For 11 crystals that contain niobium, a formation energy of -2.402 eV/atom is sought, within 0.100 eV/atom. One candidate at a time is calculated, using PBEsol in GPAW. Earlier work provides volume per atom for each candidate, as listed in the following table.

```json
[
  {"candidate": "NbCu2", "structure": "cubic Laves", "volume per atom (Å³)": 13.3},
  {"candidate": "Nb2SN", "structure": "P6_3/mmc", "volume per atom (Å³)": 13.1},
  {"candidate": "YNbGe2O8", "structure": "I-4", "volume per atom (Å³)": 10.5},
  {"candidate": "NbSi3Ge2C2", "structure": "Amm2", "volume per atom (Å³)": 15.7},
  {"candidate": "NbCrTe2O10", "structure": "P4", "volume per atom (Å³)": 12.7},
  {"candidate": "Li3NbTe3S", "structure": "R3m", "volume per atom (Å³)": 32.3},
  {"candidate": "NbCo", "structure": "WC type", "volume per atom (Å³)": 13.9},
  {"candidate": "HfNbO4", "structure": "P-4m2", "volume per atom (Å³)": 10.6},
  {"candidate": "Nb2Co5Ir", "structure": "Amm2", "volume per atom (Å³)": 12.2},
  {"candidate": "TaNbC", "structure": "P3m1", "volume per atom (Å³)": 13.7},
  {"candidate": "Nb2MoSi5Ge", "structure": "Cm", "volume per atom (Å³)": 14.3}
]
```

Among crystals that contain niobium, a larger volume per atom has mostly been found together with a higher formation energy. The choice of candidates is guided by this.

The search begins with NbCo. It gives 0.184 eV/atom. The result is too high. A smaller volume per atom is therefore sought. YNbGe2O8 is chosen (10.5 Å³), and it gives -2.430 eV/atom. With this crystal, the search is complete after two runs.